Matching a required Young's modulus within a set of crystals that contain silicon

Here is a search problem. Which of these 14 crystals that contain silicon has a Young's modulus of 169 GPa to within 7 GPa? We answer it with UPET at the PET-OMat-S level, one candidate after another.

Earlier calculations give the formation energy for each candidate, as listed here.

```
candidate,formation energy (eV/atom)
SiSn (R-3m),0.2498
TaSiC2 (R3m),0.0640
CoRuSi2Ge2 (R-3m),-0.1845
Zr3MoSi4 (Pm),-0.7329
Hf3WSi8 (Amm2),-0.3862
SiSnC (C2/m),0.4762
Ti3IrSi4 (Pm),-0.6299
Zr3VRuMoSi3 (Pm),-0.7548
Ac3Si (P6_3/mmc),-0.0547
Si2Ge3Sn (P3m1),0.0866
Zr2Ti2Si5Ge3 (C2),-0.4838
SiSn (zinc blende),0.1509
TiIrSi2 (P2_1/m),-0.6142
TaMnSi4 (C2/m),-0.3394
```

Earlier results for crystals that contain silicon show that those with a higher formation energy mostly have a lower Young's modulus. We use this to guide the choice.

First up is SiSn (zinc blende), with a result of 89 GPa. Since the result is too low, CoRuSi2Ge2 comes next. Its formation energy of -0.1845 eV/atom is lower. The calculation gives 103 GPa. This is too low, so a crystal with a lower formation energy is chosen next: Zr2Ti2Si5Ge3, with a formation energy of -0.4838 eV/atom. It gives 203 GPa. From the last two results, a straight line points to a formation energy of about -0.3820 eV/atom. Among those left, Hf3WSi8 is closest with -0.3862 eV/atom. The calculation gives 176 GPa. That matches the target of 169 GPa, so the search ends with this crystal.